Finding the biaxial strain in the (10-10) plane that gives NbMoN2 (P-3m1) a chosen mean nearest-neighbour distance

The task is to find the biaxial strain in the (10-10) plane at which the mean nearest-neighbour distance of NbMoN2 (P-3m1) reaches 2.2077 Å, within 0.0010 Å. Calculations with PET-MAD-S 1.6 in UPET answer it. The search is limited to -1, 0, +1 and +2 %. Runs cannot be made at any other setting.

The search starts at -1 %. The result is 2.1828 Å.
The value so far is too low. It is known that stretching a crystal usually moves its atoms apart. The next setting is therefore +1 %. It gives 2.2020 Å.
A linear estimate from the last two runs points to about +1.6 %. The closest setting that can be used is +2 %. The result there is 2.2083 Å.
The target is met. The search ends here, after three runs.